Finding one of the crystals of four elements with the wanted maximum zone-centre phonon frequency without LO shift

We have been working through 12 crystals of four elements to find one with a maximum zone-centre phonon frequency without LO shift of 748 cm⁻¹, within 20 cm⁻¹, by calculating the maximum zone-centre phonon frequency without LO shift of each candidate in turn with LDA in VASP 6.6.1.

The table below lists the volume per atom of the candidates, taken from calculations carried out earlier.

```
candidate            volume per atom (Å³)
In2Cu2Se3S (C2)                      22.6
ZrHf2Ge3O9 (P4/mmm)                  13.2
AlGa3SbP3 (Pmm2)                     21.7
SrCaSn2O6 (Imm2)                     12.6
BaHf2PbO6 (Amm2)                     13.8
Na2TaNbO6 (R3)                       11.5
TaAlSn2O6 (P4/mmm)                   11.7
LuTaSi2O8 (I-4m2)                    10.6
Li2ZrMoO6 (R-3)                      10.5
Al3Sb3As5P (P3m1)                    26.3
TiSiN2O (Cc)                         13.9
La2ScAlO6 (R-3)                      11.6
```

Among crystals of four elements, a larger volume per atom has generally gone together with a lower maximum zone-centre phonon frequency without LO shift in earlier results, so the search was steered accordingly.

For In2Cu2Se3S, the first candidate, the maximum zone-centre phonon frequency without LO shift turned out to be 307 cm⁻¹. This is too low, so we turned next to a crystal with a smaller volume per atom, namely SrCaSn2O6, whose volume per atom is 12.6 Å³. It gave 748 cm⁻¹. With this result the sought crystal had been found, and no further candidates were examined.